The target is a lattice parameter c of 9.892 Å for KSbF6 (P4_2/mcm), with a tolerance of 0.090 Å. Runs with PET-OMat-S in UPET are made at different values of the pressure until it is met. Runs can be carried out at 0, 2.5, 5 and 10 GPa, and at no other setting.

Starting at 0 GPa, the calculation returns 10.091 Å.

So far the value is too high. The relevant fact is that pressure usually shortens the lattice parameters. Accordingly, 5 GPa is tried next. Its result is 9.367 Å.

Drawing a straight line through the two latest points places the target near 1.4 GPa. The run is made at 2.5 GPa, the nearest available setting, and gives 9.647 Å.

The search ends without a setting inside the tolerance. The target of 9.892 Å falls between the results for the adjacent settings 0 GPa and 2.5 GPa. The better of these is 0 GPa, which gives 10.091 Å. Interpolating linearly between them gives roughly 1.1 GPa.